At which number of layers does the band gap of AlCl3 (C2/m) come to 5.540 eV, within 0.020 eV? This is determined by calculations with PBE+D3(BJ) in the unnamed plane-wave code. The search is confined to 1, 2, 3 and 4 layers, since runs are possible at these settings only.

At 4 layers, the first calculation yields 5.194 eV. With 3 layers, the next run gives 5.238 eV. This follows from the first run, which used the outermost setting and returned a value that was too low, so only one side of the range was left to search. Correct direction, insufficient step. Continuing to 2 layers gives 5.328 eV. The last step went the right way but not far enough. The next run, at 1 layer, gives 5.527 eV. That meets the target of 5.540 eV within the set tolerance, so no further runs are needed.